At which biaxial strain in the (010) plane does the minimum direct gap of Si2GeO6 (C222) reach 4.868 eV, within 0.002 eV? Calculations with MS2 in VASP answer this. The geometry of each crystal was taken from a previous relaxation with PBEsol. Runs are possible at -1.6, -0.8, 0, +0.8 and +1.6 % and at no other setting.

The search begins with a run at 0 %, which gives 4.849 eV.

The value is below the target. With only one run, the direction is not yet known, so we try −0.8 % as well and obtain 4.868 eV.

With 4.868 eV at −0.8 %, the target is met. In all, two runs were needed.